This part of the data set asks at which share of Pt replaced by Zr the mean nearest-neighbour distance of Pt4SeS7 (single layer) reaches 2.44 Å, within 0.01 Å. The answer comes from calculations with r2SCAN in VASP 6.6.1. The data set contains runs for 0, 25, 50, 75 and 100 %, and for no other settings.

At 0 %, the first calculation gives 2.40 Å. The first run used a setting at one end of the available range, and its value came out too low. Only settings on one side of it remain, so the next run uses 50 %. It gives 2.44 Å. The result is within the tolerance, so the search stops here.